Calculations with GFN1-xTB in tblite are used to answer one question: at which biaxial strain in the (010) plane does Al2InP3 (Pmm2) reach a volume per atom of 22.659 Å³, within 0.050 Å³? Not every setting can be computed. The runs are limited to -3.6, -2.4, -1.2 and 0 %.

Our first run is at 0 %. It yields 23.018 Å³.

Here the result is too high. Since stretching a crystal usually gives it more volume, we can tell where to look rather than guess. The next run uses -2.4 %, and it yields 22.363 Å³.

Following the straight line through the last two runs leads to about -1.3 %. So the next run is at -1.2 %, which yields 22.686 Å³.

That is close enough to 22.659 Å³, and we can stop here.